To identify the biaxial strain in the (010) plane giving a minimum direct gap of 1.406 eV (tolerance 0.005 eV) for Sc2AlInN4 (P2/m), we performed PBE calculations in VASP 6.6.1 at several settings. Runs are available at -3, -2, -1 and 0 % and at no other settings.

We began at 0 %, which yields 1.500 eV.

Since the first run was made at an extreme setting and the value obtained was too high, the remaining settings all lie on one side. Of these, −1 % is the next, and it gives 1.486 eV.

The change is in the correct direction but too small. A run at −2 %, further along, gives 1.453 eV.

The last two values, joined by a straight line, point to about −3.4 %. Since −3 % is the closest available setting, it was used next and gives 1.403 eV.

With the target of 1.406 eV now matched within the tolerance, the search ends after four runs.